We look for a crystal with a density of 9.208 g/cm³, allowing 0.200 g/cm³, among 12 crystals of space group R-3m that contain tin. One candidate at a time is calculated with r2SCAN in VASP. Each candidate's mean atomic mass is known from the start and appears in the following table.

\begin{tabular}{lr}
\hline
candidate & mean atomic mass (u) \\
\hline
SnPb4S5 & 110.78 \\
Ge4SnSe3S2 & 71.03 \\
Sn3Pb4Se7 & 124.12 \\
SnBi & 163.84 \\
SnSb2Te2Se2 & 110.77 \\
Ni3Cu3Sn2 & 75.52 \\
HfSn3S8 & 65.92 \\
Cu2AgSn & 88.42 \\
LiSn2As2 & 78.84 \\
AgSn2As2 & 99.03 \\
Si7Sn & 39.41 \\
GeSnSe2 & 87.32 \\
\hline
\end{tabular}

Within crystals of space group R-3m that contain tin, the density has mostly been higher where the mean atomic mass is higher, according to earlier results. This rule, limited to crystals of space group R-3m that contain tin, steers the choice of candidates.

The first candidate is GeSnSe2, with a density of 5.904 g/cm³.

That is too low, so the next candidate has a higher mean atomic mass: Sn3Pb4Se7, with 124.12 u. It gives 7.274 g/cm³.

Because this is too low, we try SnBi, which has a higher mean atomic mass (163.84 u), and obtain 9.201 g/cm³.

The search ends with this crystal, after three runs.